## Searching crystals that contain ruthenium for a chosen formation energy

The goal here is to find, among 13 crystals that contain ruthenium, a crystal with a formation energy of -0.37 eV/atom, within 0.04 eV/atom. Each candidate is calculated separately with PBEsol in VASP 6.6.1. From earlier calculations, the candidates have the following values of mean nearest-neighbour distance.

```
candidate              mean nearest-neighbour distance (Å)
HfPtRuSi2 (I-4m2)                                   2.4551
Pd3Ru (Imm2)                                        2.6869
AlRu (NiAs type)                                    2.5656
Ni2RuSi6 (Immm)                                     2.3434
NiRuSiGe (P4mm)                                     2.4794
Co2PtRuSi4 (Pm)                                     2.3026
RuWC (R3m)                                          2.1047
Co2PtRuSi8 (Pmmm)                                   2.3254
Sr2RuSnO6 (C2/m)                                    2.0933
NbRuSb (half-Heusler)                               2.6508
CoRuSi2 (P4/mmm)                                    2.4339
Al2CuRu3 (P-3m1)                                    2.5422
Pt3RuSi2Ge2 (Pm)                                    2.4438
```

In earlier results for crystals that contain ruthenium, the mean nearest-neighbour distance and the formation energy mostly rise together, so a larger mean nearest-neighbour distance points to a higher formation energy. This guides the choice. For Ni2RuSi6, the first candidate, the calculated formation energy is -0.47 eV/atom. Since the result is below the target, we look for a larger mean nearest-neighbour distance. CoRuSi2, at 2.4339 Å, gives -0.60 eV/atom. Here the rule of thumb fails: the result for CoRuSi2 lies further from the target. Other things besides the mean nearest-neighbour distance matter, and we go on. Since the result is below the target, we look for a larger mean nearest-neighbour distance. Al2CuRu3, at 2.5422 Å, gives -0.25 eV/atom. The linear estimate from the last two results is a mean nearest-neighbour distance of about 2.5051 Å. The closest remaining candidate is NiRuSiGe, with 2.4794 Å, and it yields -0.37 eV/atom. After four runs, we have found a match: NiRuSiGe, with -0.37 eV/atom.